LiMg7 (P-6m2): setting the volume per atom by means of the biaxial strain in the (0001) plane

The question is at which biaxial strain in the (0001) plane the volume per atom of LiMg7 (P-6m2) reaches 22.63 Å³, within 0.02 Å³. Calculations with MEAM in LAMMPS provide the answer. Calculations are available only at -0.5, 0, +0.5 and +1 %, so the search is confined to these settings.

A first run at 0 % produces 22.78 Å³. Because stretching a crystal usually gives it more volume, a result that is too high points to the side of the range where −0.5 % lies, and the run at that setting gave 22.62 Å³. This is close enough to the target of 22.63 Å³, and the search ended after two runs. The runs suggest, on interpolation, that exactly 22.63 Å³ is reached at about −0.469 %.